We have 12 crystals of two elements. We look for one with a maximum atomic spin moment of 3.0 μB, within 0.1 μB. Each candidate is calculated separately with r2SCAN, using VASP. Before these calculations, the structures had been relaxed with PBEsol.

The table lists the density of states near the Fermi level for each candidate. These values come from earlier calculations.

| candidate | DOS within 0.2 eV of the Fermi level (states/eV per atom) |
|---|---|
| FeNi3 (I4/mmm) | 0.9 |
| Co5Rh (C2/m) | 0.8 |
| Ni2Pd (Immm) | 1.3 |
| FeNi3 (P2/m) | 0.8 |
| CoPd (C2/m) | 0.9 |
| NiAg (P3m1) | 0.7 |
| Fe2Ni (cubic Laves) | 0.7 |
| Ni3Pd (Fm-3m) | 1.0 |
| Co3Cu (P-6m2) | 0.9 |
| GdC2 (I4/mmm) | 0.3 |
| Mn2Sb (P4/nmm) | 0.7 |
| MnPd (CsCl type) | 0.5 |

Earlier results for crystals of two elements show that those with a higher density of states near the Fermi level mostly have a smaller maximum atomic spin moment. We use this to choose the next candidate. We start with GdC2. The result is 6.8 μB. The value exceeds the target. Next is FeNi3 (I4/mmm), with a higher density of states near the Fermi level, namely 0.9 states/eV per atom. The calculation gives 3.1 μB. So this is the crystal we wanted. The search took two runs.